### Search of crystals of three elements for a target elastic constant C33

Objective: identify which of 11 crystals of three elements has an elastic constant C33 of 200 GPa, within 20 GPa. The elastic constant C33 is calculated with PBEsol in the unnamed plane-wave code, one candidate at a time.

For each candidate, mean nearest-neighbour distance is already available from earlier calculations:

| candidate | structure | mean nearest-neighbour distance (Å) |
|---|---|---|
| WSiN2 | P3m1 | 1.8186 |
| Ta2PtW | P4/mmm | 2.7777 |
| GaNi5As | P4/mmm | 2.3625 |
| MgHgTe2 | P3m1 | 2.7988 |
| SrCa2As2 | P-3m1 | 2.9657 |
| Al5CoRu4 | P4/mmm | 2.5489 |
| Ni3AuSn2 | P6/mmm | 2.5825 |
| AlGaO3 | R3 | 1.8817 |
| Ta2NbN3 | P-62c | 2.0730 |
| MnAl2Ir | P4/mmm | 2.5570 |
| TiTaCu | P4/nmm | 2.6686 |

Among crystals of three elements, mean nearest-neighbour distance and elastic constant C33 mostly move in opposite directions in earlier results: a larger mean nearest-neighbour distance goes with a lower elastic constant C33. The search uses this. First run: Ta2NbN3, giving 687 GPa. To bring the value down, a crystal with a larger mean nearest-neighbour distance is taken: SrCa2As2, at 2.9657 Å. Its result is 44 GPa. From a straight line through the two latest results, the target corresponds to a mean nearest-neighbour distance of about 2.7491 Å. The next candidate is Ta2PtW, at 2.7777 Å, with a result of 334 GPa. By a linear estimate from the last two results, the target lies at a mean nearest-neighbour distance near 2.8646 Å. MgHgTe2, at 2.7988 Å, is the closest remaining candidate and gives 62 GPa. The mean nearest-neighbour distance window set by the results and the search rule, 2.7777 Å to 2.7988 Å, contains no untried candidate, so the search ends without a match. The closest result was for Ta2PtW, which gave 334 GPa.